# Screening crystals of space group P-3c1 by minimum optical phonon frequency

Which of 8 crystals of space group P-3c1 has a minimum optical phonon frequency of 42.51 cm⁻¹, within 0.90 cm⁻¹? The minimum optical phonon frequency is calculated with MACE-MPA-0 in MACE, one candidate at a time. Here is the bulk modulus for each candidate, taken from earlier calculations.

\begin{tabular}{lr}
\hline
candidate & bulk modulus (GPa) \\
\hline
BaSc2Si2O8 & 66 \\
CaIn2Si2O8 & 83 \\
MgSc2Si2O8 & 96 \\
CaSc2Si2O8 & 78 \\
Sc2CdSi2O8 & 84 \\
Mg4Ta2Se9 & 50 \\
Mg4Ta2S9 & 66 \\
CaGa2Si2O8 & 90 \\
\hline
\end{tabular}

In earlier results for crystals of space group P-3c1, a higher minimum optical phonon frequency mostly came with a higher bulk modulus, so the bulk modulus serves as a guide.

The first candidate is CaIn2Si2O8, with a minimum optical phonon frequency of 20.67 cm⁻¹. The result is below the target. Moving to a higher bulk modulus, we try CaGa2Si2O8 (90 GPa), which gives 58.68 cm⁻¹. Using a linear estimate, a bulk modulus of about 87 GPa should hit the target. The best match left is Sc2CdSi2O8, with 84 GPa, and its result is 42.61 cm⁻¹. With 42.61 cm⁻¹, the crystal Sc2CdSi2O8 meets the target. That took three runs in total.